This section seeks the biaxial strain in its plane at which CdF2 (single layer) attains a film height of 1.91 Å, to within 0.01 Å, using PBE as implemented in GPAW 26.7.0. Calculations are available only at 0, +1, +2 and +3 %, so the answer can be given only in terms of these settings.

At 0 %, the initial run produces 2.00 Å. The opening run used a setting at the limit of the range, and its value turned out to be too high. This left only one side of the range open, so the search moved on to +1 %, where the value was 1.96 Å. A straight line through the last two runs reaches the target at about +2.2 %. The nearest available setting is +2 %, which gives 1.91 Å. This falls within the tolerance around the target of 1.91 Å, so the search closes after three runs.